The target is a mean nearest-neighbour distance of 2.2861 Å for Mn2P (P-62m), with a tolerance of 0.0005 Å. The thickness of a film with (10-10) faces is varied, and each setting is calculated with PBEsol in the unnamed plane-wave code. Only the values 5.2, 10.4, 15.6 and 20.8 Å can be sampled in the calculations.

At 5.2 Å, the first run gives 2.2681 Å. Run one used the outermost setting, and the value came out too low. The remaining settings are all on one side. The search moved to 15.6 Å. This run gave 2.2847 Å. The step went the right way. Going further, to 20.8 Å, gives 2.2860 Å. This is within the tolerance of the target. The search ends here.